The search looks among 9 crystals of space group Pm for one with a density of 4.644 g/cm³ ± 0.100 g/cm³. Candidates are calculated one by one with r2SCAN+D3(BJ) in VASP 6.6.1.

The mean atomic mass of each candidate, known beforehand, is listed here.

```
candidate	mean atomic mass (u)
Ga8Te3Se3S2	78
YTaS6	58
In8Te3Se3S2	100
Mo4Te6SeS	105
WMoTe2Se2	115
WTeS	114
ZrTaW2SeS7	79
Ge4Se7S	73
Al8Te3Se3S2	56
```

Earlier results show a trend for crystals of space group Pm. Those whose mean atomic mass is higher mostly have a higher density, and this guides the selection.

1. The first candidate is WTeS, with a density of 8.541 g/cm³.
2. Above target, so the search moves to Al8Te3Se3S2, with a lower mean atomic mass (56 u), and obtains 3.535 g/cm³.
3. A linear estimate from the last two results points to a mean atomic mass near 69 u. The closest remaining candidate is Ge4Se7S, at 73 u, with 5.392 g/cm³.
4. That is too high, so a crystal with a lower mean atomic mass comes next: YTaS6, with a mean atomic mass of 58 u. It gives 4.647 g/cm³.

The search ends with YTaS6, whose value of 4.647 g/cm³ is within tolerance.